The question is which of 10 crystals that contain antimony has a shear modulus equal to 19.37 GPa to within 0.60 GPa. Candidates are calculated one after another with SevenNet-0+D3(BJ), using SevenNet 0.13.0. Earlier calculations give the following values of volume per atom for the candidates.

| candidate | volume per atom (Å³) |
|---|---|
| SbI3F8 (P-1) | 21.60 |
| Al2Ga2SbAs3 (R3m) | 24.28 |
| Sb2AsPO8 (Pm) | 14.23 |
| Bi3SbTe4Se2 (Cm) | 31.19 |
| SrTaSbO6 (F-43m) | 13.74 |
| AlGaSbAs (P3m1) | 25.66 |
| Sb2TeSe (P3m1) | 29.30 |
| Sb2Te3 (R-3m) | 31.35 |
| Sb4SeS3I4 (Pm) | 29.53 |
| AlGa2InSbAs3 (R3m) | 25.42 |

In earlier results for crystals that contain antimony, crystals with a larger volume per atom mostly had a lower shear modulus, and this is used to direct the search.

For Al2Ga2SbAs3, the first crystal calculated, the shear modulus comes out as 22.63 GPa. Since the value exceeds the target, the search moves to a larger volume per atom. AlGaSbAs, at 25.66 Å³, gives 19.55 GPa. The result agrees with the target of 19.37 GPa within the tolerance. This crystal is therefore the one sought, found after two runs.